For GdYO2 (R3m), the task is to locate the biaxial strain in the (0001) plane that gives an in-plane stress of 1.8 GPa, with a tolerance of 0.4 GPa. The runs are done with PBE in VASP. It is worth keeping in mind that the runs are limited to a fixed set of settings, namely -2, -1, +1 and +2 %.

At +2 %, the starting point, the result is 3.6 GPa. Our current result is too high. We know from physics that more stretching needs more tensile stress. This points to -1 % as the next setting, and the calculation gives -2.1 GPa. From a straight line through the two latest points, the target should lie near +1.1 %. The closest setting available, +1 %, yields 1.9 GPa. With this value inside the tolerance, the search is complete after three runs.